At which pressure does the mean nearest-neighbour distance of GaAs (wurtzite) hit 2.448 Å, within 0.003 Å? We find out by running PBE calculations in the unnamed code. Keep in mind that the calculations can only be done at 0, 1.5, 3, 4.5 and 6 GPa.

First up is 0 GPa, giving 2.484 Å.
So far the result is too high. We know that pressure usually brings the atoms closer together, so that points to 3 GPa as the next setting. It gives 2.448 Å.
Good enough: it is inside the tolerance band around 2.448 Å, so no further runs are needed.